Search over strain along [110] under uniaxial stress for a target minimum direct gap of ZrHfO4 (P-4m2)

It is to be determined at which strain along [110] under uniaxial stress the minimum direct gap of ZrHfO4 (P-4m2) is 4.15 eV, with a tolerance of 0.01 eV. WC calculations in FLEUR are used for this. Prior to these calculations, all structures were relaxed with PBEsol. The runs are limited to 0, +1, +2 and +3 %, and no other settings can be calculated.

A first run was made at 0 %, giving 4.33 eV. The first run was made at an end of the available range, and the value obtained was too high. Only settings on one side therefore remain, and +2 % is used next. A value of 4.15 eV is obtained. As the target is reached within the tolerance, the search is stopped. Two runs were made in all.